### Longitudinal speed of sound of CuPd2Sn (Pmmm) as a function of share of Pd replaced by Ni

Here the longitudinal speed of sound of CuPd2Sn (Pmmm) should come out at 4.83 km/s, within 0.02 km/s. The unknown is the share of Pd replaced by Ni. We search for it with PBEsol runs in the unnamed code. Calculations can be run at 25, 62.5, 87.5 and 100 %, and at no other setting.

Run one, at 87.5 %, returns 4.98 km/s. The result lies above the target, and one run gives no direction. So we also run at 62.5 %, which gives 4.82 km/s. This is within the tolerance, so the search ends. An interpolation between the runs puts the exact value of 4.83 km/s at roughly 64.1 %.